Among 9 crystals that contain antimony, one with a minimum direct gap of 1.368 eV, within 0.060 eV, is sought. The minimum direct gap is calculated for one candidate after another with PBE in SIESTA 5.4.2. Values of the formation energy, obtained in earlier calculations, are given for each candidate in the following table.

| candidate | structure | formation energy (eV/atom) |
|---|---|---|
| Ba2TaSbO6 | R-3 | −2.589 |
| GaSbTe3 | Cc | −0.149 |
| AlSbO4 | P3_221 | −1.663 |
| Cs2AgSbI6 | Fm-3m | −1.114 |
| K2LiSb | Cmcm | −0.541 |
| Sb2Te2Se | Pm | −0.182 |
| Al4Sb2AsP | R3m | −0.313 |
| Al4SbP3 | Amm2 | −0.459 |
| Al2SbP | P-4m2 | −0.338 |

The choice is guided by earlier results for crystals that contain antimony, in which those with a higher formation energy mostly have a smaller minimum direct gap.

As the first candidate, K2LiSb is calculated, and its minimum direct gap comes out as 0.929 eV. Too low a value is obtained, so the search moves to a lower formation energy. For Cs2AgSbI6, with −1.114 eV/atom, the result is 1.287 eV. As the value is too low, AlSbO4 is calculated next, its formation energy being lower at −1.663 eV/atom. The result is 2.691 eV. No crystal was found. To reach 1.368 eV, a formation energy between −1.663 eV/atom and −1.114 eV/atom would be required according to the results and the search rule, and no untried candidate has one. The value for Cs2AgSbI6, 1.287 eV, came closest.